We want the biaxial strain in the (001) plane at which the band gap of NbAlO4 (C2/m) reaches 3.784 eV, within 0.007 eV, and we find it with PBE calculations in GPAW 26.7.0. We can only run calculations at -4.5, -3, -1.5 and 0 %, so those are the settings we have to work with.

At 0 %, our first calculation gives 3.650 eV.

Starting at an end of the range, we get a value that is too low. That leaves one direction to search in. -1.5 % comes next and gives 3.692 eV.

We take a linear estimate through the last two runs: about -4.8 %. The nearest available setting, -4.5 %, gives 3.788 eV.

Close enough: the result sits within the tolerance, so the search ends here.